This search uses PBEsol in VASP to find the strain along [11-20] under uniaxial stress at which LiNbO2 (P6_3/mmc) reaches a maximum zone-centre phonon frequency without LO shift of 719 cm⁻¹ within 1 cm⁻¹. Runs were not possible at arbitrary settings. We could use -3, -2, -1 and 0 % and no others.

At 0 %, the starting point, the calculation yields 704 cm⁻¹.

We started at the edge of the range of settings. That result was too low, which left only the settings on one side as candidates. Of these, -2 % came next, with a result of 714 cm⁻¹.

Assuming the result changes linearly through the last two runs, the target lies at about -3.0 %. Using the nearest possible setting, -3 %, we obtain 719 cm⁻¹.

This meets the target within the tolerance, and the search stops here. All together, three runs were made.